### Zr2SiGe (P2_1/m): share of Zr replaced by Nb for a specified lattice parameter c

For Zr2SiGe (P2_1/m), the share of Zr replaced by Nb giving a lattice parameter c of 7.220 Å, within 0.006 Å, is located through SevenNet-0 calculations in SevenNet. Runs are possible only at 0, 6.25, 12.5 and 25 %.

Starting at 6.25 % gives 7.209 Å. The first value was too low. A run at 0 %, made to find the direction, gives 7.224 Å. The target is met within the tolerance, which ends the search. Between the runs, interpolation gives about 1.67 % for exactly 7.220 Å.